## Matching a wanted Fermi velocity within crystals of two elements

The goal is a Fermi velocity of 3.38 ×10⁵ m/s, with a tolerance of 0.30 ×10⁵ m/s. We go through 9 crystals of two elements one at a time and calculate the Fermi velocity with PBEsol in Quantum ESPRESSO. The table below collects the volume per atom of the candidates from earlier calculations.

| candidate | structure | volume per atom (Å³) |
|---|---|---|
| HfPb | CsCl type | 22.620 |
| CuHg3 | Cu3Au type | 19.050 |
| CuIr | NiAs type | 12.982 |
| VB | Cmcm | 8.849 |
| Co3Ir | R-3m | 11.674 |
| Hf2Ag | I4/mmm | 19.924 |
| BiSb | CsCl type | 28.213 |
| Cd2Rh | P4/mmm | 20.348 |
| CuRh2 | I4/mmm | 12.939 |

Among crystals of two elements, a larger volume per atom mostly goes with a higher Fermi velocity, according to earlier results. The search uses this to choose among the candidates.

We start with Co3Ir, which gives 2.97 ×10⁵ m/s.

Too low, so we turn to CuRh2, whose volume per atom of 12.939 Å³ is larger. It gives 3.25 ×10⁵ m/s.

That identifies the crystal in question, which ends the search after two runs.